Search over share of As replaced by Te for a wanted distance to the site's neighbours of WMoAs2P2 (Cm)

It was to be found at which share of As replaced by Te the distance to the site's neighbours of WMoAs2P2 (Cm) comes to 2.528 Å, within 0.007 Å. For this, calculations were run with PBEsol in VASP 6.6.1. Runs can only be carried out at the following settings: 0, 8.33, 12.5 and 25 %.

At 25 %, the first run gave 2.665 Å. Since the first run already used an extreme setting and its value came out too high, the search could only continue in one direction. The next run was made at 8.33 %, which gave 2.630 Å. The last step went the right way but not far enough, so 0 %, further on, was run next. It gave 2.523 Å. The tolerance is met by this value, so the search was concluded.